Which of the films with (010) faces has the wanted ionisation energy

The question was which of 13 films with (010) faces had an ionisation energy of 4.96 eV, within 0.20 eV. We calculated the ionisation energy one candidate at a time, with HSE06@PBE in GPAW. A prior relaxation with r2SCAN supplied the crystal structures. Earlier work had computed the band gap for all candidates. The values follow.

| candidate | crystal structure | film | band gap (eV) |
|---|---|---|---|
| AlIn2Sb3(010) | Imm2 | 20.3 Å | 1.1 |
| AlAgO2(010) | Pna2_1 | 6.9 Å | 2.4 |
| Mg3ZnCd2Te6(010) | Cm | 20.4 Å | 2.3 |
| Ta2O5(010) | Cmmm | 6.5 Å | 3.8 |
| Cd3Se2S(010) | Cmc2_1 | 11.0 Å | 2.0 |
| CaF2(010) | Pmc2_1 | 4.2 Å | 8.4 |
| SiGeO4(010) | Pc | 7.1 Å | 5.0 |
| Al2GaInSb2P2(010) | Cm | 4.1 Å | 2.3 |
| Ga2InAs3(010) | Cmc2_1 | 3.5 Å | 2.3 |
| Si3Ge(010) | Pmc2_1 | 6.7 Å, H-capped | 1.7 |
| CaCl2(010) | Pnnm | 13.0 Å | 6.7 |
| B4PN3(010) | Cm | 6.8 Å | 2.4 |
| AlIn2As3(010) | Imm2 | 12.6 Å | 1.5 |

For films with (010) faces, earlier data linked band gap and ionisation energy. A larger band gap mostly came with a higher ionisation energy. That guided which candidate we tried.

The first candidate was SiGeO4(010). Its ionisation energy came out as 9.31 eV.

Too high. The next candidate needed a smaller band gap. AlIn2Sb3(010) had 1.1 eV and gave 4.83 eV.

This was the crystal we were looking for. The search stopped.